Among 16 crystals of space group Pm, one with a Young's modulus of 160.8 GPa (tolerance 5.0 GPa) is wanted. Candidates are calculated singly with PET-MAD-S 1.6 in UPET. The volume per atom of each candidate is known from earlier calculations:

```
candidate     volume per atom (Å³)
MgPt3N3F3                    13.51
NaLaZnCd3P4                  22.34
ScTaAlAs                     17.45
Hf2SiGe3N8                   13.41
InB3Sb4                      21.63
CuAg3Sb4S8                   23.16
Cd6TeSe3S2                   28.60
Ba7CaPb16                    37.39
Si5GeSnC5                    12.66
GaInAsN                      18.81
Zn3Be2Te3SeS                 23.21
Al3GaSbAs3                   24.41
GeSnPb3C3                    21.27
Si8Ge7C                      19.92
Ga2In2Sb3As                  30.28
Ba4ClF7                      20.56
```

The choice of candidate follows a trend seen in earlier results for crystals of space group Pm: a larger volume per atom mostly comes with a lower Young's modulus.

Starting with Al3GaSbAs3, we obtain a Young's modulus of 92.0 GPa. Below the target, so the search turns to a smaller volume per atom. ScTaAlAs, at 17.45 Å³, yields 159.9 GPa. The search therefore ends here, with this crystal as the one sought.